# Screening films with (001) faces that contain gold for a target work function

We look among 15 films with (001) faces that contain gold for one with a work function of 4.9 eV, within 0.1 eV. The candidates are calculated one after the other with PBEsol, using the unnamed plane-wave code. Previous calculations provide the mean nearest-neighbour distance of each candidate, and the table below gathers them together.

```
candidate           crystal structure                    film  mean nearest-neighbour distance (Å)
Ta8Au(001)                     I4/mmm                   3.4 Å                               2.6292
BeAu(001)                       P2_13                   9.3 Å                               2.3810
AlAuHg(001)                         –  9 Å, Hg at the surface                               2.7980
AlAu2(001)                     I4/mmm                  13.1 Å                               2.7157
Y5In10Au3Te12(001)                  –  9 Å, In at the surface                               2.9031
Au2Pd(001)                     I4/mmm                  18.1 Å                               2.7846
InAu3BiSb(001)                 P2_1/m                   8.8 Å                               2.7067
AuO(001)                         C2/c                   7.7 Å                               1.9718
InAu3Sb2(001)                  I4/mmm                   8.6 Å                               2.7400
Y5AuTe4(001)                     I4/m                   9.1 Å                               2.9158
Y5Sc10Au3Te12(001)                  –  9 Å, Sc at the surface                               2.8360
In3Ag2Au2(001)                      –  7 Å, Au at the surface                               2.7257
AlInAu(001)                         –  9 Å, In at the surface                               2.7780
Gd10Y5Au3Te12(001)                  –  9 Å, Gd at the surface                               2.9287
AuSn2(001)                       Pbca                   5.9 Å                               2.6689
```

Among films with (001) faces that contain gold, a larger mean nearest-neighbour distance has mostly gone together with a smaller work function in earlier results, and this is used to choose among the candidates.

1. First, AlAuHg(001) is calculated, giving 4.6 eV.
2. Since the value falls short of the target, the next candidate should have a smaller mean nearest-neighbour distance. This is InAu3BiSb(001), at 2.7067 Å, which yields 4.4 eV.
3. The result for InAu3BiSb(001) moved away from the target, against the rule of thumb, so mean nearest-neighbour distance is not all that counts. The search goes on. As the result lies below the target, the next choice is Ta8Au(001), with a smaller mean nearest-neighbour distance of 2.6292 Å. It gives 4.0 eV.
4. Here the rule of thumb fails, as Ta8Au(001) is further from the target. Since mean nearest-neighbour distance is not all that counts, we proceed with the search. Since the value falls short of the target, the next candidate should have a smaller mean nearest-neighbour distance. This is BeAu(001), at 2.3810 Å, which yields 4.8 eV.

Since this agrees with 4.9 eV, the crystal sought has been found, after four runs.